**Target effective electron mass within crystals that contain lead: candidate search**

The search covers 10 crystals that contain lead, with a target effective electron mass of 0.867 mₑ and a tolerance of 0.030 mₑ. Calculations are made with r2SCAN in GPAW 26.7.0, one candidate at a time. From previous calculations, the band gap is available for each candidate. These values are given below.

```
candidate,structure,band gap (eV)
CsPbICl2,P4/mmm,1.82
CaZr2PbO6,Pmm2,3.75
LaTiAlPbO6,F-43m,2.89
BaScNbPbO6,R3,3.25
HfPbO3,Amm2,3.09
Sr3HfPb2O9,Cmmm,1.18
Na2PbO2,C2/c,2.21
Ta2Pb3O8,C2,3.45
PbZrO3,P4mm,2.56
ZrHfPb2O6,Imm2,3.09
```

In choosing among the candidates, use is made of the observation that, for crystals that contain lead, a larger band gap mostly goes with a larger effective electron mass. The first candidate is ZrHfPb2O6, with an effective electron mass of 0.346 mₑ. The result is too low. Ta2Pb3O8, whose band gap is larger at 3.45 eV, follows and gives 0.792 mₑ. A straight line through the last two results puts the target at a band gap of about 3.51 eV. CaZr2PbO6 comes nearest among those left (3.75 eV) and gives 0.853 mₑ. This matches 0.867 mₑ within the tolerance, so the search is concluded with this crystal.